## Locating a required mean nearest-neighbour distance among crystals that contain germanium

Task: search 12 crystals that contain germanium for a mean nearest-neighbour distance of 2.211 Å within 0.030 Å, running r2SCAN+rVV10 in VASP for one candidate at a time. The candidates, with their known mean atomic mass:

```
candidate     structure  mean atomic mass (u)
Ge4TeSe3             Pm                  81.9
GeICl              Pnma                  78.3
TaGe        zinc blende                 126.8
HgGeSe             P3m1                 117.4
GeSnSeS          P2_1/m                  75.6
GeBiSb3Se7         P3m1                 100.0
MgGe2SnO5          P3m1                  40.9
GeSnBr2O2          P4mm                  63.9
GePb5O8             P-1                  88.3
Si2Ge2SnC          P3m1                  55.4
GeSnCl2O2          P4mm                  49.0
Si2Ge11Sn3           Pm                  75.7
```

Earlier results for crystals that contain germanium show that a higher mean atomic mass mostly goes with a larger mean nearest-neighbour distance. This guides the choice. First, GeSnSeS. Its mean nearest-neighbour distance comes out as 2.522 Å. Too high, so the next pick has a lower mean atomic mass: MgGe2SnO5, 40.9 u, giving 2.011 Å. A linear estimate places the target at about 54.5 u in mean atomic mass. Of the remaining crystals, Si2Ge2SnC (55.4 u) is nearest. Result: 2.223 Å. Its value matches 2.211 Å within the tolerance, so this is the crystal looked for.